The goal is an elastic constant C11 of 174.28 GPa, to within 10.00 GPa, among 11 crystals that contain copper. Candidates are calculated one after another with PBEsol in the unnamed plane-wave code.

Earlier calculations give the following volumes per atom for the candidates.

| candidate | volume per atom (Å³) |
|---|---|
| HfCuN2 (I4_1/amd) | 11.237 |
| Al5Cu (I4/mcm) | 16.121 |
| Ti5Cu3 (P4/mmm) | 14.597 |
| TiAlCu2 (P4/mmm) | 13.357 |
| Al4CuIr5 (P4/mmm) | 13.222 |
| Cu3AsSe4 (P-43m) | 21.002 |
| CuPdSn2 (P-3m1) | 18.990 |
| Cu3AuSn4 (P-3m1) | 19.288 |
| InCuPd2 (P3m1) | 15.485 |
| AlCu5Au2 (I4/mmm) | 13.132 |
| Cu2ZnSnS4 (I-42m) | 19.405 |

The volume per atom serves as a guide here, since earlier results for crystals that contain copper show that a larger volume per atom mostly comes with a lower elastic constant C11. Starting with Al4CuIr5, the elastic constant C11 comes out at 402.06 GPa. The value exceeds the target, so the next candidate has a larger volume per atom. Cu2ZnSnS4, at 19.405 Å³, gives 103.97 GPa. From the last two results, a linear estimate puts the target near a volume per atom of 17.947 Å³. The next candidate is therefore CuPdSn2, with 18.990 Å³. It gives 133.69 GPa. Since that is too low, InCuPd2, with a smaller volume per atom of 15.485 Å³, is next. Result: 169.53 GPa. The crystal fits the target 174.28 GPa. The search is finished.